Which strain along [010] under uniaxial stress gives Fe2CoNi4Pd (C2/m) a volume per atom of 11.80 Å³, within 0.01 Å³? Runs with PBE in VASP are used to find it. Runs are available only at -1.5, -0.75, 0, +0.75 and +1.5 %.

The first setting is 0 %. It gives 11.75 Å³. So far the result is too low. Because stretching a crystal usually gives it more volume, the search moved to +1.5 %. That run gave 11.80 Å³. The search finished after two runs. The last result is within the tolerance.